**Setting the density of CaMg2N2 (P-3m1) through adjustment of the biaxial strain in the (0001) plane**

Using Quantum ESPRESSO with PBEsol, a series of runs is made to locate the biaxial strain in the (0001) plane at which the density of CaMg2N2 (P-3m1) matches 3.015 g/cm³ to within 0.005 g/cm³. The set of permitted settings is limited to -2.4, -1.6, -0.8 and 0 %, and any run must use one of these.

At 0 %, the starting point, the result is 2.980 g/cm³. It is known that stretching a crystal usually lowers its density. With the present value too low, the search therefore moves to -1.6 %, which returns 3.045 g/cm³. On a linear estimate from the two most recent runs, the target lies near -0.86 %. A run at -0.8 %, the nearest available setting, gives 3.012 g/cm³. The result is within tolerance, which concludes the search.